## Adjusting the biaxial strain in the (0001) plane to set the in-plane stress of TiWN (P31m)

We determine, through calculations with PET-MAD-S 1.6 in UPET, the biaxial strain in the (0001) plane at which the in-plane stress of TiWN (P31m) equals -3.9 GPa within 0.9 GPa. Because the runs could be performed only at -2.4, -1.2, +1.2 and +2.4 %, the search for the wanted value is restricted to these settings.

A first calculation at +1.2 % gives 4.1 GPa. The value so far was too high. Because more stretching needs more tensile stress, the next run used -1.2 %, which gave -4.2 GPa.

The result falls within the tolerance, which ends the search after two runs. By interpolation between the runs, the setting for exactly -3.9 GPa is about -1.11 %.